The volume per atom of InP (zinc blende) is to be brought to 24.78 Å³, within 0.30 Å³, by choice of the share of In replaced by Al. Runs at several settings are calculated with PBE in GPAW. No settings other than 0, 25, 50, 75 and 100 % are accessible for the runs.

The search is started at 50 %, where 23.40 Å³ results. Too low a value is found, but one run does not show the direction. A second run at 75 % gives 22.12 Å³. A straight line through the last two runs reaches the target at about 23 %. The nearest available setting, 25 %, gives 24.79 Å³. The target of 24.78 Å³ is reached within the tolerance. No further settings were tried.